The aim was to find the strain along [110] under uniaxial stress at which the maximum zone-centre phonon frequency without LO shift of Si5Ge3 (P-43m) came to 501.78 cm⁻¹, within 0.70 cm⁻¹. The runs used Tersoff in LAMMPS. Only a fixed set of settings was available for the simulations: -2.25, -1.5, -0.75 and 0 %.

The search began at -1.5 %, which gave 506.97 cm⁻¹.

That was too high, and a single run could not show which way to go, so a second run followed at 0 %. It gave 497.00 cm⁻¹.

The last two runs, joined by a straight line, pointed to roughly -0.72 %. At -0.75 %, the closest setting on offer, the result was 502.14 cm⁻¹.

That settled it. The result lay within the tolerance, and three runs had been enough.

The table below lists every run described above, in the order in which it was made.

| strain (%) | max. phonon at Γ, no LO shift (cm⁻¹) |
|---|---|
| -1.5 | 506.97 |
| 0 | 497.00 |
| -0.75 | 502.14 |